Here we're looking for the strain along [010] under uniaxial stress that gives Co2PdPbO4 (P2/m) a uniaxial stress of 1.48 GPa, within 0.30 GPa. The calculations are done with PET-OMat-S in UPET 0.3.1. We can only run it at -1.5, -0.75, +0.75 and +1.5 %, so those are the settings to pick from.

First try: +1.5 %, which gives 3.32 GPa. The value so far is too high, and we know that more stretching needs more tensile stress. That points us to -0.75 %, which gives -1.85 GPa. A linear estimate based on the last two runs says about +0.70 %. The nearest setting we have is +0.75 %, giving 1.64 GPa. This is close enough to 1.48 GPa, within the tolerance, so the search is done after three runs.